Dependence of the lattice parameter a of KHgSb (P-6m2) on share of Hg replaced by Zn

This entry determines the share of Hg replaced by Zn at which the lattice parameter a of KHgSb (P-6m2) reaches 4.79 Å, within 0.02 Å, using PBE calculations in VASP 6.6.1. Of all possible settings, only 0, 33.3, 66.7 and 100 % are covered by calculations.

Starting at 66.7 % yields 4.67 Å. Too low, and with only one point the trend is unknown. A run at 0 % gives 4.88 Å. The last two runs, joined by a straight line, point to roughly 29 %. 33.3 % is the closest setting available and yields 4.78 Å. The search is complete after three runs, since the result lies within the tolerance.